The question is which of 9 crystals of space group Pm has an estimated Vickers hardness of 4.70 GPa, within 0.10 GPa. I calculated the estimated Vickers hardness for one candidate at a time, with PBEsol in VASP.

Each candidate's mean nearest-neighbour distance is known from earlier calculations, as follows:

| candidate | mean nearest-neighbour distance (Å) |
|---|---|
| GaIn3Sb3P | 2.6198 |
| Al3GaSb4 | 2.6585 |
| Al3GaSb3P | 2.5197 |
| In4AsP3 | 2.5543 |
| Ga4AsP3 | 2.3621 |
| Si4GeSnN8 | 1.7621 |
| Al2GaInSb4 | 2.6766 |
| Ga6Sb3AsP2 | 2.4628 |
| Al4AsP3 | 2.3776 |

For crystals of space group Pm, earlier results link the two properties in opposite directions. Those with a larger mean nearest-neighbour distance mostly have a lower estimated Vickers hardness. I picked candidates on that basis.

The search began with Ga6Sb3AsP2. That gives 5.38 GPa. The result is above the target. I moved to a crystal with a larger mean nearest-neighbour distance, Al3GaSb3P with 2.5197 Å. It comes out at 4.76 GPa. That settles it, after two runs in total.